## Finding the biaxial strain in the (100) plane that gives BiI (C2/m) its desired effective hole mass

The aim here is to find the biaxial strain in the (100) plane at which BiI (C2/m) attains an effective hole mass of 0.278 mₑ, to within 0.010 mₑ. The answer comes from calculations with optB88-vdW, run in SIESTA 5.4.2. The atomic positions and cell shapes come from a prior relaxation at the PBE+D3(BJ) level. Within this study, a crystal can be computed at 0, +0.8, +1.6 and +2.4 % only.

Starting at 0 % gives a value of 0.481 mₑ.

Since the first run already used an extreme setting and its result came out too high, there was no choice about the direction of the next step. That step was +1.6 %, with a result of 0.247 mₑ.

The results at 0 % and +1.6 % bracket the target. A run at +0.8 %, which lies between them, yields 0.274 mₑ.

With this result inside the tolerance, the search is complete after three runs.